A target Debye temperature among crystals of space group R-3

Among 11 crystals of space group R-3, we looked for one with a Debye temperature of 372.72 K, allowing 9.00 K, and evaluated the candidates one by one with PET-OMat-S in UPET. From earlier calculations, the candidates have the following values of mean nearest-neighbour distance.

```
candidate  mean nearest-neighbour distance (Å)
TiRuBi2O6                               2.0814
LaPb2BiO6                               2.2686
KAlC2O6                                 1.5049
NiPt3As8                                2.4528
Cr2Te3                                  2.7292
AlFeBi2O6                               2.0455
Al10CuW                                 2.7354
MgCo4S6                                 2.2882
RbAlC2O6                                1.5190
CsAlC2O6                                1.5362
Co6Ir                                   2.4912
```

Among crystals of space group R-3, a larger mean nearest-neighbour distance has mostly gone with a lower Debye temperature in earlier results, and this guides which candidate to try.

We started with Cr2Te3, which gives 227.33 K.

Since the result is too low, we chose TiRuBi2O6, whose mean nearest-neighbour distance is smaller at 2.0814 Å, and obtained 367.04 K.

The target, 372.72 K, is thus matched within the tolerance, and the search ends with this crystal after two runs.